Searching crystals that contain gallium for a given Fermi velocity

Target: a Fermi velocity of 4.8 ×10⁵ m/s, give or take 0.2 ×10⁵ m/s. Candidates: 8 crystals that contain gallium. Method: r2SCAN+D3(BJ) in GPAW 26.7.0, one crystal per run.

Known volumes per atom of the candidates, from earlier calculations:

| candidate | structure | volume per atom (Å³) |
|---|---|---|
| GaAs | rock salt | 18.601 |
| GaTe | NiAs type | 24.754 |
| GaSe | zinc blende | 27.932 |
| GaAs | NiAs type | 18.791 |
| GaSe | rock salt | 19.938 |
| GaAuTeSe | R3m | 25.367 |
| GaAgTeSe | R3m | 25.328 |
| GaTe | zinc blende | 34.236 |

For crystals that contain gallium, earlier results point one way: a larger volume per atom mostly comes with a lower Fermi velocity. The choice of candidate follows this. First candidate: GaAs (NiAs type). Its Fermi velocity comes out at 8.2 ×10⁵ m/s. The result is above the target, so we move to a larger volume per atom. GaAuTeSe has 25.367 Å³ and gives 4.8 ×10⁵ m/s. That fits, so the search stops with this crystal after two runs.